## ZrSeS (P-3m1): the number of layers required for a given band gap

The question was at which number of layers the band gap of ZrSeS (P-3m1) reaches 0.469 eV, within 0.005 eV. It was answered by calculations with PBE+D3(BJ) in VASP. No runs can be made at settings other than 1, 2, 3 and 4 layers.

A value of 0.485 eV was obtained from the first run, at 3 layers. Too high a value was obtained, and one run does not show which way to go. A second run at 4 layers gave 0.472 eV. The tolerance is met by this value, so the search was concluded.